Screening point defects in crystals that contain germanium for a target maximum gap near the Fermi level

This entry follows a search through 9 point defects in crystals that contain germanium for a maximum gap near the Fermi level of 0.50 eV, within 0.06 eV. Each candidate is calculated in turn with r2SCAN, using VASP 6.6.1. Here is the distance to the site's neighbours for each candidate, taken from earlier calculations.

| candidate | crystal structure | defect | mean distance to neighbours (Å) |
|---|---|---|---|
| Si5Ge7 | P3m1 | In-doped, cell of 36 atoms | 2.55 |
| MnGeO3 | R-3 | B-doped, cell of 40 atoms | 2.13 |
| GeC | zinc blende | 12.5% P | 2.25 |
| Ge2SnN4 | Cc | 12.5% Fe | 1.96 |
| Si3Ge | Pmma | 25% P | 2.33 |
| Li2GeO3 | Cmc2_1 | Al-doped, cell of 36 atoms | 1.76 |
| Si5GeN8 | R-3m | C-doped, cell of 28 atoms | 1.93 |
| Si2Ge3SnN8 | Pm | 12.5% C | 1.96 |
| GeSn3O8 | Pmmm | Bi-doped, cell of 24 atoms | 2.16 |

Since earlier results for point defects in crystals that contain germanium show a larger distance to the site's neighbours mostly going with a smaller maximum gap near the Fermi level, the search follows that pattern when choosing candidates.

A first calculation for Al-doped Li2GeO3 gives a maximum gap near the Fermi level of 3.86 eV.

The result is above the target, so the next candidate should have a larger distance to the site's neighbours. Si3Ge with 25% P, with 2.33 Å, comes out at 0.65 eV.

That is too high, so next comes a crystal with a larger distance to the site's neighbours: In-doped Si5Ge7, at 2.55 Å. It gives 0.55 eV.

So this is the crystal we were looking for.